# Selecting one of the films that contain magnesium by its ionisation energy

The task is to find, among 11 films that contain magnesium, one with an ionisation energy of 3.539 eV ± 0.100 eV. Candidates are calculated one by one with PW91 in SIESTA 5.4.2.

Earlier calculations give the band gap for each candidate. They are listed below.

```json
[
  {"candidate": "MgZnTe2(100)", "crystal structure": "Pmn2_1", "film": "6.7 Å", "band gap (eV)": 2.530},
  {"candidate": "CaMg2Bi2(0001)", "crystal structure": "P-3m1", "film": "7.6 Å", "band gap (eV)": 0.553},
  {"candidate": "Mg2ZnO3(001)", "crystal structure": "Immm", "film": "4.5 Å", "band gap (eV)": 0.368},
  {"candidate": "Mg2TeS(11-20)", "crystal structure": "–", "film": "9 Å, S at the surface", "band gap (eV)": 2.755},
  {"candidate": "MgTe(11-20)", "crystal structure": "wurtzite", "film": "11.4 Å", "band gap (eV)": 2.686},
  {"candidate": "Mg2Zn2TeSe3(11-20)", "crystal structure": "–", "film": "8 Å, Te at the surface", "band gap (eV)": 2.200},
  {"candidate": "MgSe(11-20)", "crystal structure": "wurtzite", "film": "8.4 Å", "band gap (eV)": 2.908},
  {"candidate": "MgO(001)", "crystal structure": "rock salt", "film": "6.3 Å", "band gap (eV)": 3.663},
  {"candidate": "Mg2TeSe(11-20)", "crystal structure": "–", "film": "9 Å, Se at the surface", "band gap (eV)": 2.711},
  {"candidate": "MgZnSe2(11-20)", "crystal structure": "–", "film": "8 Å, Se at the surface", "band gap (eV)": 2.324},
  {"candidate": "MgZnO2(11-20)", "crystal structure": "P3m1", "film": "8.2 Å", "band gap (eV)": 2.170}
]
```

Among films that contain magnesium, those with a larger band gap mostly have a higher ionisation energy. Earlier results show this. The search uses it.

1. First comes MgO(001), with an ionisation energy of 5.130 eV.
2. The result is above the target, so a crystal with a smaller band gap comes next. This is MgZnO2(11-20), with 2.170 eV. Its result is 5.738 eV.
3. The result for MgZnO2(11-20) moved away from the target, against the rule of thumb. So the band gap is not all that counts. The search goes on. Since the result was above the target, I moved to a smaller band gap and took Mg2ZnO3(001) (0.368 eV). This gave 3.574 eV.

Its value meets the target of 3.539 eV. This is the crystal that was looked for.